The question was which of 9 crystals of space group Cc has a minimum direct gap of 2.043 eV, to within 0.100 eV. I calculated the minimum direct gap for one candidate at a time with PBEsol in GPAW 26.7.0. The table below gives the mean nearest-neighbour distance for each candidate, taken from earlier calculations.

\begin{tabular}{lr}
\hline
candidate & mean nearest-neighbour distance (Å) \\
\hline
InAuS3 & 2.3981 \\
HfSnO4 & 1.9277 \\
SiO2 & 1.6258 \\
Al2AsP & 2.3937 \\
GaAgTeSe & 2.5327 \\
In2S3 & 2.4553 \\
Na4SnO3 & 2.1709 \\
GeCO4 & 1.4505 \\
Na2In2GeS6 & 2.4053 \\
\hline
\end{tabular}

Past results for crystals of space group Cc show the mean nearest-neighbour distance and minimum direct gap moving in opposite directions for the most part, with a larger mean nearest-neighbour distance generally meaning a smaller minimum direct gap. That shaped the order of the search. For In2S3, the first candidate, the minimum direct gap came out as 1.529 eV. Since the result is below the target, I picked Al2AsP, whose mean nearest-neighbour distance is smaller, at 2.3937 Å. It came out at 1.328 eV. Al2AsP went the wrong way, contrary to the rule of thumb, which shows that the mean nearest-neighbour distance is not the whole story. Being below the target, this pointed towards a smaller mean nearest-neighbour distance, so I took HfSnO4 next, with a mean nearest-neighbour distance of 1.9277 Å, and got 3.834 eV. A linear estimate from the last two points suggests a mean nearest-neighbour distance of roughly 2.2607 Å. The closest remaining candidate is Na4SnO3 at 2.1709 Å, which gave 1.983 eV. This crystal fits the target, so no further candidates needed checking.